**Finding the biaxial strain in the (001) plane that gives AlAs (zinc blende) the wanted band gap**

The question is at which biaxial strain in the (001) plane the band gap of AlAs (zinc blende) comes to 1.953 eV, within 0.010 eV. It is settled by G0W0@LDA calculations run in ABINIT 10.8.3. The crystal structures had been relaxed with PBE before these calculations. We can run at -3, -2, -1 and 0 %, nothing in between.

At −2 % the result is 1.783 eV. Too low. With one point the direction is unknown, so the next run is at −1 %, giving 1.868 eV.

Following a straight line through the last two runs, about 0.0 % should hit the target. At 0 %, the nearest setting available, the result is 1.947 eV. This is within the tolerance, so the search ends.